**Determination of the strain along [1-100] under uniaxial stress that sets the transverse strain of GaInSb2 (P3m1)**

The aim is to find the strain along [1-100] under uniaxial stress at which GaInSb2 (P3m1) has a transverse strain of -0.202 %, within 0.050 %. The transverse strain is calculated with PET-MAD-S 1.6+D3(BJ) in UPET. Only the settings -2, -1, +1 and +2 % are accessible to the calculations.

A first calculation at -2 % gives 0.525 %. With the result too high, the search turns to the side indicated by physics: a crystal that is stretched in one direction usually shrinks across it. Accordingly, -1 % is run next and returns 0.269 %. The last two runs define a straight line that meets the target at about +0.8 %. At +1 %, the nearest setting available, the result is -0.227 %. That lies within the tolerance, so no further run is needed. Total: three runs.